We want the share of B replaced by Al that brings the in-plane Young's modulus of BN (single layer) to 146.92 N/m, to within 6.00 N/m. Calculations with PET-OMat-S in UPET are used to find it. Runs are limited to 0, 25, 50, 75 and 100 %, and no other setting can be chosen.

Our first setting is 100 %. The result is 106.21 N/m.
With the first result too low and the first setting already at the edge of the range, there is only one direction left to search. Running 50 % next gives 145.09 N/m.
With that, the target is reached within the tolerance and the workflow stops.